Task: find the biaxial strain in the (001) plane at which the mean nearest-neighbour distance of SiGeO4 (Cmmm) reaches 1.834 Å, within 0.002 Å. Calculations use PET-OMat-S in UPET. Only -2, -1, 0, +1 and +2 % are available as settings for the runs.

The initial calculation is made at 0 % and returns 1.823 Å. The result so far is too low, and stretching a crystal usually moves its atoms apart. On that basis the search continues with +2 %, which returns 1.835 Å. The search ends here, since the result is close enough to the target. Total: two runs.